Calculations with MACE-MPA-0, run in MACE 0.3.16, are used here to find which of 12 crystals of space group Cm has a longitudinal speed of sound of 3.3 km/s, within a tolerance of 0.1 km/s, testing one candidate at a time. The following table shows the mean atomic mass of each candidate, a property available before the search begins.

| candidate | mean atomic mass (u) |
|---|---|
| WMoSb2P2 | 97.54 |
| HfGe2SnO8 | 47.54 |
| Al2Ga2InAsP4 | 50.70 |
| Y2HfSiO7 | 45.13 |
| Y3Sc2AlN6 | 38.97 |
| Zr2Hf2SeS7 | 70.23 |
| Ge3Pb | 106.27 |
| HfIn2GeO7 | 53.89 |
| GaB5Sb5As | 67.29 |
| AlGaIn3N5 | 51.12 |
| Si5GePb2 | 78.43 |
| Al3In3Bi2SbAs3 | 99.16 |

In earlier results for crystals of space group Cm, the mean atomic mass and the longitudinal speed of sound have mostly moved in opposite directions, so that a higher mean atomic mass meant a lower longitudinal speed of sound. The search follows this trend.

1. Starting with GaB5Sb5As, we find a longitudinal speed of sound of 5.2 km/s.
2. This is too high, so the next candidate should have a higher mean atomic mass: Al3In3Bi2SbAs3, with 99.16 u. It gives 3.3 km/s.

The value now falls within the accepted range around the target, so this is the crystal the search was after.